Among 10 crystals of three elements, one was sought with a maximum zone-centre phonon frequency without LO shift of 213 cm⁻¹, within 10 cm⁻¹. The PBE+D3(BJ) calculations, run in the unnamed code, took one candidate at a time. The known mean atomic mass of the candidates is shown in the following table.

| candidate | structure | mean atomic mass (u) |
|---|---|---|
| NbPtTe4 | P2/m | 133.1 |
| Al4Se3S | P3m1 | 47.1 |
| Mo2Se3S | P-6m2 | 76.8 |
| ZnCd3Se4 | I-42m | 89.8 |
| Mo4Te3Se5 | Pm | 96.8 |
| W3SeS5 | Cm | 87.9 |
| ZrHfI8 | P2 | 128.5 |
| InAuF4 | Cmmm | 64.6 |
| MoSeS | P-6m2 | 69.0 |
| LiAsF4 | C2/m | 26.3 |

This rule held for crystals of three elements in earlier results: those with a higher mean atomic mass mostly had a lower maximum zone-centre phonon frequency without LO shift. It shaped the order of the search.

The calculation for Mo2Se3S, the first candidate, gave 433 cm⁻¹. Too high, and the search moved to a higher mean atomic mass, choosing NbPtTe4 (133.1 u), which gave 213 cm⁻¹. That was close enough to 213 cm⁻¹, so this crystal was the one the search had been looking for. It took two runs.